Our aim was to find a candidate among 16 crystals that contain copper with a Young's modulus within 6 GPa of 123 GPa. The calculations were done one crystal at a time in UPET with PET-OMat-S. The table below lists the volume per atom of each candidate, taken from earlier calculations.

```
candidate          structure  volume per atom (Å³)
AlIn3Cu2Au2Te8            C2                  31.9
MgCdCu4Sn2S8           P-42m                  21.4
AlGaCu2Rh2Ru2           P4mm                  13.4
Cu2AuAsS4              P-42m                  20.0
CuAgIr                  P3m1                  14.6
Al2NiCu2Ag3             Amm2                  14.6
Co6CuPd                 Pmm2                  11.6
NiCu2Ag3Sn2               Pm                  16.7
In2CuAgSe2S2              C2                  25.2
TiAlCu                  I4mm                  14.6
Cu2C            antifluorite                  10.2
Ti2CuIr               P4/mmm                  14.7
TiCuPbH6               F-43m                  11.1
NiCu3Pt2               P-3m1                  13.1
Ti2CuW                P4/mmm                  15.4
Ni4CuAgSn2            P4/mmm                  14.0
```

To pick candidates, we used a trend from earlier results for crystals that contain copper. There, a larger volume per atom mostly comes with a lower Young's modulus. The first candidate is Cu2AuAsS4, and its Young's modulus comes out as 53 GPa. This is lower than we want, so we went to AlGaCu2Rh2Ru2, whose volume per atom of 13.4 Å³ is smaller. We get 193 GPa. Drawing a straight line through the two latest results, we expect the target near a volume per atom of 16.7 Å³. The closest remaining candidate is NiCu2Ag3Sn2 at 16.7 Å³, which gives 65 GPa. The linear estimate from the last two results is a volume per atom of about 15.2 Å³. We chose Ti2CuW, the nearest of those left at 15.4 Å³, and got 122 GPa. Since this is within the tolerance of the target, we can stop here.